Which share of Si replaced by Ge gives the wanted lattice parameter a for NiSi (P2_13)

I look for the share of Si replaced by Ge that gives NiSi (P2_13) a lattice parameter a of 4.52 Å, within 0.01 Å. Method: PBEsol, run in VASP. The available settings are 0, 6.25, 12.5 and 25 %, and nothing in between.

I begin with 6.25 % and get 4.48 Å.

Below the target. To find the direction, I add a run at 25 %. It gives 4.52 Å. This is close enough to 4.52 Å. The search ends after two runs.